## Search among crystals that contain indium for a specified density

The question is which of 13 crystals that contain indium has a density of 6.36 g/cm³, within 0.20 g/cm³. Candidates were calculated one after another with LDA using GPAW. The following table gives the known mean atomic mass of every candidate.

| candidate | structure | mean atomic mass (u) |
|---|---|---|
| In3Ni2 | P-3m1 | 92 |
| YAl2InN4 | I-4 | 39 |
| YInAg2Te4 | I-4 | 116 |
| VInO4 | Cmcm | 38 |
| AlIn5Sb5P | Cm | 103 |
| YIn | CsCl type | 102 |
| LiIn2AgS4 | I-4 | 59 |
| InAgSe2 | I4/mcm | 95 |
| LuIn3 | Cu3Au type | 130 |
| AlGa2In2BAs6 | Cm | 71 |
| CsInO2 | P6_3/mmc | 70 |
| ZrInNi4 | F-43m | 73 |
| MgIn2 | I4/mmm | 85 |

In the search, use was made of the tendency, seen in earlier results for crystals that contain indium, of a higher mean atomic mass to go mostly with a higher density.

A value of 7.35 g/cm³ was obtained for the first candidate, InAgSe2. Too high a result led to the choice of a crystal with a lower mean atomic mass, namely MgIn2 (85 u), which yielded 6.28 g/cm³. With this, the sought crystal was found after two runs in total.